Searching crystals that contain caesium for a given band gap on the k-point mesh

We're looking among 12 crystals that contain caesium for one with a band gap on the k-point mesh of 3.3 eV, to within 0.1 eV. We work through them one by one, using PBE+U in VASP. A gap below 0.1 eV counts as zero.

From earlier calculations we already know the formation energy for every candidate. The table lists them.

| candidate | structure | formation energy (eV/atom) |
|---|---|---|
| Cs2RbFeF5 | P4/mbm | -2.76 |
| Cs2RbVF7 | P4/mbm | -3.12 |
| CsFePO4 | Pna2_1 | -2.45 |
| CsNi2As6O18 | Cm | -1.59 |
| CsK2MnF6 | I4/mmm | -2.89 |
| Cs2FeP2O7 | Cc | -2.56 |
| Cs6NiO4 | P6_3mc | -1.14 |
| CsAlCoF6 | Imma | -3.26 |
| Cs2Fe2As2O7 | Imm2 | -1.83 |
| Cs2LiCr3F12 | R-3m | -3.13 |
| Cs2FeCu3O4 | Ibam | -1.00 |
| Cs3V2O2F7 | C2/c | -3.02 |

For crystals that contain caesium, a higher formation energy has mostly gone with a smaller band gap on the k-point mesh in earlier results, so that's a useful guide here.

First up is Cs3V2O2F7: 2.9 eV.

This is too low. A crystal with a lower formation energy is next. This is Cs2LiCr3F12, with a formation energy of -3.13 eV/atom. It gives 3.1 eV.

Too low. Next is CsAlCoF6, whose formation energy is lower at -3.26 eV/atom, and it gives 3.3 eV.

This one meets the target of 3.3 eV within the tolerance, which makes it the crystal we were after.